## Pressure and the change in volume per atom of Ba2TiSnO6 (P4/mmm)

At which pressure does the change in volume per atom of Ba2TiSnO6 (P4/mmm) reach -1.7 %, within 0.2 %? Calculations with rigid-ion Morse in LAMMPS 22 Jul 2025 answer this. The available settings are 3, 6, 9 and 12 GPa. No others can be used.

A first run at 12 GPa gives -6.3 %. The search started from an extreme setting. That run gave a value that was too low. All remaining settings therefore lie on one side. The next choice was 6 GPa, which gave -3.4 %. A straight line through the last two runs reaches the target at about 2.5 GPa. The nearest available setting is 3 GPa. It gives -1.8 %. The result lies within the tolerance. No further runs are needed.